Among 12 crystals that contain tantalum, a crystal with a density of 10.11 g/cm³ (tolerance 0.30 g/cm³) is sought. Each candidate is calculated separately with MS1 in VASP.

The mean atomic mass of each candidate is already known and is listed below.

| candidate | structure | mean atomic mass (u) |
|---|---|---|
| TaWCN | P-6m2 | 97.70 |
| ZrTaC2 | P-3m1 | 74.05 |
| TaNbCN | P-6m2 | 74.97 |
| TaNb3Rh12 | Im-3m | 105.91 |
| TaGe | rock salt | 126.79 |
| La2TaNbS8 | C2 | 67.35 |
| TaPt6Mo | P-6m2 | 180.92 |
| TaC | rock salt | 96.48 |
| Ta2V2Si4As3P | I4mm | 69.32 |
| TaB | rock salt | 95.88 |
| Ta3NbRh12 | Im-3m | 116.92 |
| TaAl | Cmmm | 103.97 |

Among crystals that contain tantalum, a higher mean atomic mass has mostly gone with a higher density in earlier results. The next candidate is chosen on this basis. Starting with TaAl, the calculation yields a density of 10.52 g/cm³. Above target. Selecting a lower mean atomic mass: TaWCN, mean atomic mass 97.70 u, result 15.25 g/cm³. TaWCN moves the result in the wrong direction. The rule based on mean atomic mass does not hold in this case, and the search is continued. Since the value exceeds the target, the search moves to a lower mean atomic mass. La2TaNbS8, at 67.35 u, gives 4.70 g/cm³. A straight line through the last two results puts the target at a mean atomic mass of about 82.91 u. Of the remaining candidates, TaNbCN (74.97 u) comes nearest. It gives 11.22 g/cm³. Joining the last two results by a straight line gives a mean atomic mass of about 73.67 u for the target. The closest candidate left is ZrTaC2, at 74.05 u, which yields 10.27 g/cm³. This crystal meets the criterion, which concludes the search.